Task: among 10 crystals that contain selenium, find one with a minimum direct gap of 0.55 eV (tolerance 0.08 eV). Method: LDA, in GPAW, one candidate per run. All structures were first relaxed with r2SCAN. Known in advance, the mean atomic mass of every candidate:

| candidate | mean atomic mass (u) |
|---|---|
| MgZnSe2 (Cm) | 61.91 |
| Zn3HgSe2S2 (Pmm2) | 77.35 |
| Ga2HgSe4 (I-4) | 93.70 |
| CdSe (zinc blende) | 95.69 |
| Mg3HgSe2S2 (P3m1) | 61.95 |
| CdPbSeS (P6_3mc) | 107.66 |
| Ca3SeS2 (P-6m2) | 43.89 |
| ScAgSe2 (P2_12_12_1) | 77.69 |
| BeSe (zinc blende) | 43.99 |
| Na3VSe4 (I-43m) | 54.47 |

Trend for crystals that contain selenium from earlier results: higher mean atomic mass, mostly smaller minimum direct gap. The candidates are chosen accordingly.

For Mg3HgSe2S2, the first candidate, the minimum direct gap is 1.03 eV. The result exceeds the target. Next: Zn3HgSe2S2, whose mean atomic mass is higher (77.35 u). Result: 0.51 eV. This crystal is the one sought, and the search ends.